Here we want to know what biaxial strain in the (0001) plane brings the volume per atom of Sb2S3 (R-3m) to 25.02 Å³, within a tolerance of 0.02 Å³. Each step is a calculation with rVV10 using the unnamed plane-wave code. Before you choose, check which settings are available. The calculations exist only for -1.5, -1, -0.5 and 0 %.

To begin, a run at 0 % yields 25.14 Å³.

So far the value is too high. Since stretching a crystal usually gives it more volume, the next setting should lie on the side this points to, so we try −0.5 %. It gives 25.02 Å³.

Here the result matches the target of 25.02 Å³ within the tolerance, and the search ends.